**Selection of films with (100) faces with a given ionisation energy**

This section looks for an ionisation energy of 5.227 eV, to within 0.090 eV, among 11 films with (100) faces. The ionisation energy of each candidate is computed separately with PBEsol in Quantum ESPRESSO 7.5. The following table gives each candidate with its mean nearest-neighbour distance, taken from earlier calculations.

```
candidate         crystal structure                     film  mean nearest-neighbour distance (Å)
AlGaInN3(100)                  P2_1                   14.7 Å                                1.930
AlGaO3(100)                    C2/m                   17.5 Å                                1.847
Mg5ZnO6(100)                   C2/m                   19.0 Å                                2.102
SrZnNF(100)                  P4/nmm                    7.3 Å                                2.154
Sc2GeTe2Se2(100)               Imm2                    8.4 Å                                2.656
Ga3AsP2(100)                  I-4m2                    5.8 Å                                2.363
Cd4HgTe5(100)                  Imm2                    4.6 Å                                2.746
CdAg2SiTe4(100)               I-42m                   12.5 Å                                2.607
TiO2(100)                  P4_2/mnm                   11.5 Å                                1.871
Ti4SeO7(100)                      –  12 Å, Se at the surface                                1.880
Sc2GeTe4(100)                 I-4m2                   11.7 Å                                2.779
```

Since earlier results for films with (100) faces mostly pair a larger mean nearest-neighbour distance with a lower ionisation energy, the candidates are chosen accordingly.

1. For the first candidate, Sc2GeTe2Se2(100), the ionisation energy comes out as 4.551 eV.
2. The result falls short of the target. The next candidate therefore has a smaller mean nearest-neighbour distance: Ga3AsP2(100) (2.363 Å), which gives 5.193 eV.

Ga3AsP2(100) meets the target with 5.193 eV, after two runs.